Calculations with SevenNet-0 in SevenNet 0.13.0 were run for AlIn3P4 (P-43m) to find the biaxial strain in the (001) plane giving a volume per atom of 24.3 Å³, within 0.1 Å³. Runs were limited to -2.4, -1.2, 0, +1.2 and +2.4 %, and the answer was sought among these settings only.

At 0 %, the first calculation gave 24.9 Å³. The next setting followed from physics: stretching a crystal usually gives it more volume. As the value was too high, we ran -1.2 %, which gave 24.6 Å³. A linear estimate from the last two runs put the target at about -2.4 %, so we ran at -2.4 %, the closest setting available. It gave 24.3 Å³. This met the requirement, and no further runs were made.

Below, the runs are listed in the order they were made.

```
strain (%)	volume per atom (Å³)
0	24.9
-1.2	24.6
-2.4	24.3
```